## Selecting a candidate by electron affinity from single layers

Target: an electron affinity of 1.103 eV, within 0.100 eV, among 8 single layers. Each candidate is calculated in turn with r2SCAN in VASP.

For each candidate, the band gap is already known from earlier calculations:

| candidate | band gap (eV) |
|---|---|
| Zr3TiS8 | 1.1 |
| ZnH2O2 | 2.9 |
| PbS | 2.1 |
| ZrHf3S8 | 1.6 |
| Sc2TeSe2 | 0.9 |
| ZnCoBr4 | 1.6 |
| ZrTiSe2S2 | 0.2 |
| BiOF | 4.3 |

Earlier results for single layers show that those with a larger band gap mostly have a smaller electron affinity. This guides the choice of candidates. Zr3TiS8 was calculated first and gives 5.521 eV. Next, ZnH2O2, picked for its larger band gap of 2.9 eV because the last value was too high. It returns 1.125 eV. This is the crystal the search was looking for, so it ends here.